## A crystal with the chosen mean nearest-neighbour distance among crystals of two elements

Of 13 crystals of two elements, I want the one whose mean nearest-neighbour distance is 2.5948 Å, within 0.0400 Å. Calculations with PBEsol in Quantum ESPRESSO 7.5 are done for one candidate at a time.

The following table gives the known mean atomic mass for every candidate.

```
candidate   structure  mean atomic mass (u)
Ag3Pt      Cu3Au type                129.67
TaMo             R-3m                138.45
CrSi2          P6_422                 36.06
Ag2O            Pn-3m                 77.25
Al2Cu            Immm                 39.17
FePt          WC type                125.46
PdRu             R-3m                103.75
NiSe        NiAs type                 68.83
GaIn3           Fm-3m                103.55
Ru2O3            R-3c                 50.03
Nb3Cu4         I4/mmm                 76.13
MoC            P6_3mc                 53.98
SrHg        CsCl type                144.11
```

For crystals of two elements, those whose mean atomic mass is higher have mostly had a mean nearest-neighbour distance that is larger as well, according to earlier results. That guides which candidate comes next.

The calculation for MoC, the first candidate, gives 2.0409 Å.

Since the value is too low, a higher mean atomic mass is needed. PdRu has 103.75 u and gives 2.6897 Å.

A straight line through the last two results puts the target at a mean atomic mass of about 96.47 u. Of those left, GaIn3 comes nearest (103.55 u). It gives 3.1419 Å.

The result for GaIn3 moved away from the target, against the rule of thumb, so mean atomic mass is not all that matters. The search continues. Since the value is too high, a lower mean atomic mass is needed. NiSe has 68.83 u and gives 2.4638 Å.

The last two results, on a straight line, call for a mean atomic mass near 75.54 u. Nb3Cu4 comes closest with 76.13 u and gives 2.5993 Å.

So this is the crystal that fits the target of 2.5948 Å. The search ends after five runs.